Among 11 crystals of three elements, the workflow searches for one with a formation energy of -2.879 eV/atom within 0.080 eV/atom. The formation energy is obtained from PBEsol calculations in VASP, one candidate at a time.

The following table gives the mean nearest-neighbour distance of the candidates, as obtained in earlier calculations.

| candidate | mean nearest-neighbour distance (Å) |
|---|---|
| TiSi3O8 (R3m) | 1.630 |
| HfSn2N4 (P2_1/m) | 2.038 |
| Ni6PdPt (Pmm2) | 2.487 |
| VMnO3 (R3c) | 1.937 |
| Au8SO3 (P-42m) | 2.054 |
| SiSn3Pb2 (P3m1) | 2.743 |
| HfNb3Ge4 (Pmmn) | 2.645 |
| NbWMo5 (Fmm2) | 2.710 |
| Hf3Ti5N8 (P2/m) | 2.133 |
| Ti2CoCu (Pm) | 2.526 |
| Mn4SeS3 (P3m1) | 2.411 |

The choice of candidates is guided by earlier results for crystals of three elements: there, a larger mean nearest-neighbour distance mostly comes with a higher formation energy.

1. The first calculation is for Hf3Ti5N8. Its formation energy comes out as -1.940 eV/atom.
2. Because the value is too high, the search turns to VMnO3, which has a smaller mean nearest-neighbour distance (1.937 Å). The calculation gives -2.011 eV/atom.
3. The last result exceeds the target, so TiSi3O8 is calculated next, with a smaller mean nearest-neighbour distance of 1.630 Å. It gives -2.897 eV/atom.

With -2.897 eV/atom, TiSi3O8 meets the target, and no further candidates need to be calculated.